Reaching a target mean nearest-neighbour distance in ScN (rock salt) by varying the thickness of a film with (110) faces

Which thickness of a film with (110) faces gives ScN (rock salt) a mean nearest-neighbour distance of 2.135 Å, within 0.004 Å? We find out by calculation with PBEsol in VASP. Runs are available only at 6.3, 9.5, 12.7 and 15.8 Å.

First run: at 6.3 Å, the result is 2.069 Å. The search starts at the edge of the range of settings. That first value is already too low. So every remaining candidate lies on one side. Next comes 12.7 Å. The result is 2.136 Å. This meets the target within the tolerance. The search took two runs.